At which biaxial strain in the (001) plane the in-plane stress of HfTi3Si4 (Pm) comes to 2.637 GPa, within 0.600 GPa, is settled here by calculations with PBEsol in the unnamed plane-wave code. Within this work, runs are possible at -2, -1, +1 and +2 % and at no other settings.

At +2 %, the first run yields 5.503 GPa. It is known that more stretching needs more tensile stress. With the present value too high, the next run therefore uses −1 %, which yields −2.983 GPa. From a straight line through the last two points, about +1.0 % should reach the target. Running at the nearest setting, +1 %, gives 2.844 GPa. The run at +1 %, with 2.844 GPa, meets the target of 2.637 GPa. In all, three runs were needed.

The complete set of runs, arranged in the order in which they were made, is given in the table that follows.

```
strain (%)  in-plane stress (GPa)
2                           5.503
−1                         −2.983
1                           2.844
```